## Tuning the density of TiPbO4 (Cmmm) by biaxial strain in the (001) plane

For TiPbO4 (Cmmm), the biaxial strain in the (001) plane is varied until the density comes within 0.020 g/cm³ of 7.316 g/cm³, with each setting calculated in VASP at the LDA level. Calculations can be performed only at -1.2, 0, +1.2 and +2.4 %.

The search is started at 0 %, where 7.428 g/cm³ is found. Because stretching a crystal usually lowers its density and the current value is too high, +1.2 % is chosen for the next run. It yields 7.315 g/cm³.

The target is thereby met within the tolerance, so no further runs are made. An exact value of 7.316 g/cm³ is expected at roughly +1.19 %, as estimated by interpolation between runs.